# Searching among crystals that contain zirconium for a target formation energy

To find the crystal among 10 crystals that contain zirconium whose formation energy is -0.74 eV/atom, within 0.10 eV/atom, the candidates were calculated one by one with CP2K 2026.2 at the PBEsol level.

The following table summarises the volume per atom of each candidate as known from earlier calculations.

```
candidate,structure,volume per atom (Å³)
ZrSi,Cmmm,17.743
ZrSiGe4Sn2,Pm,27.426
ZrTi2Pb3O9,Cmmm,12.946
SrZrO3,P4mm,14.366
ZrPt2Si2,I4/mmm,15.873
ZrHf2SiO8,I-4m2,11.927
ZrAu2,I4/mmm,18.281
SrCaZr2O6,P4/mmm,14.138
SrCaZr2O6,Imm2,13.543
ZrTi3O8,Cm,12.586
```

Since earlier results for crystals that contain zirconium show that a larger volume per atom generally comes with a higher formation energy, this was used as a guide in the search.

The first calculation was done for ZrPt2Si2, and the result is -0.89 eV/atom. The result is too low, which points to a larger volume per atom. The next candidate is therefore ZrSi, with a volume per atom of 17.743 Å³, and it gives -0.66 eV/atom. That is within the tolerance, which identifies this crystal as the one being searched for.